A target defect formation energy among zinc vacancies

We are looking among 15 zinc vacancies for one with a defect formation energy of 4.8 eV, give or take 0.2 eV. Each candidate is calculated separately with PBEsol in Quantum ESPRESSO 7.5.

We already have the outward shift of the neighbours for all candidates from earlier calculations. Here they are.

```json
[
  {"candidate": "Zn2SiO4", "crystal structure": "I-42d", "defect": "Zn vacancy, cell of 27 atoms", "mean outward shift of neighbours (Å)": 0.095},
  {"candidate": "MgZn4CdO6", "crystal structure": "P3m1", "defect": "Zn vacancy (site 1 of 4), cell of 35 atoms", "mean outward shift of neighbours (Å)": 0.372},
  {"candidate": "ZnPbO2", "crystal structure": "P4/nmm", "defect": "Zn vacancy, cell of 31 atoms", "mean outward shift of neighbours (Å)": 0.133},
  {"candidate": "ZnGeN2", "crystal structure": "R-3m", "defect": "Zn vacancy, cell of 27 atoms", "mean outward shift of neighbours (Å)": 0.086},
  {"candidate": "MgZnO2", "crystal structure": "R-3m", "defect": "Zn vacancy, +2.4% biaxial strain in the (0001) plane, cell of 27 atoms", "mean outward shift of neighbours (Å)": 0.159},
  {"candidate": "ZnAu", "crystal structure": "NiAs type", "defect": "Zn vacancy, cell of 31 atoms", "mean outward shift of neighbours (Å)": -0.053},
  {"candidate": "ZnCdSe2", "crystal structure": "R3m", "defect": "Zn vacancy, cell of 27 atoms", "mean outward shift of neighbours (Å)": -0.082},
  {"candidate": "Zn5CdO6", "crystal structure": "R3", "defect": "Zn vacancy (site 1 of 3), cell of 23 atoms", "mean outward shift of neighbours (Å)": 0.242},
  {"candidate": "ZnO", "crystal structure": "Imm2", "defect": "Zn vacancy, −4.5% biaxial strain in the (110) plane, cell of 31 atoms", "mean outward shift of neighbours (Å)": 0.082},
  {"candidate": "NbZn3", "crystal structure": "Cu3Au type", "defect": "Zn vacancy, cell of 31 atoms", "mean outward shift of neighbours (Å)": -0.025},
  {"candidate": "MgZn3O4", "crystal structure": "Pm-3m", "defect": "Zn vacancy, cell of 31 atoms", "mean outward shift of neighbours (Å)": 0.143},
  {"candidate": "ZnBe3O4", "crystal structure": "I-42m", "defect": "Zn vacancy, +0.5% biaxial strain in the (001) plane, cell of 31 atoms", "mean outward shift of neighbours (Å)": 0.118},
  {"candidate": "MgZn5O6", "crystal structure": "R3", "defect": "Zn vacancy (site 3 of 3), cell of 23 atoms", "mean outward shift of neighbours (Å)": 0.287},
  {"candidate": "MgZn4O5", "crystal structure": "Cm", "defect": "Zn vacancy (site 3 of 4), cell of 29 atoms", "mean outward shift of neighbours (Å)": 0.205},
  {"candidate": "Zn11Co2", "crystal structure": "I-43m", "defect": "Zn vacancy (site 2 of 3), cell of 25 atoms", "mean outward shift of neighbours (Å)": -0.088}
]
```

For zinc vacancies, earlier results point to a pattern: when the outward shift of the neighbours is larger, the defect formation energy is mostly higher as well. We choose candidates with that in mind. We start with the Zn vacancy in MgZn4CdO6: 5.4 eV. Since that is too high, we choose the Zn vacancy in MgZn5O6, with a smaller outward shift of the neighbours of 0.287 Å, and obtain 5.7 eV. Against the rule of thumb, the Zn vacancy in MgZn5O6 landed further from the target. The outward shift of the neighbours clearly is not the whole story, so we keep going. Since that is too high, we choose the Zn vacancy in MgZn4O5, with a smaller outward shift of the neighbours of 0.205 Å, and obtain 5.7 eV. Above the target, so a smaller outward shift of the neighbours is next: the Zn vacancy in MgZn3O4 with 0.143 Å. Result: 3.8 eV. Fit a straight line to the last two results and the target falls at an outward shift of the neighbours of roughly 0.176 Å. We take the Zn vacancy in MgZnO2, with 0.159 Å, and get 4.9 eV. So this crystal is the one we were looking for.